At what strain along [0001] under uniaxial stress does GaCuO2 (R-3m) reach a band gap of 0.99 eV, within 0.01 eV? To find out, I run calculations with PBEsol in the unnamed code. The setup allows runs at -0.8, 0, +0.8 and +1.6 %, with no settings in between or beyond these.

First run: at +1.6 %, the value is 0.82 eV.

Only one direction is open now. The first run used the setting at the edge of the range and fell short, so the next run uses +0.8 %. Its result is 0.88 eV.

The straight line through the two latest points crosses the target at roughly -0.67 %. At -0.8 %, the nearest setting, the value is 0.99 eV.

This lies within the tolerance of the target, so the search ends here.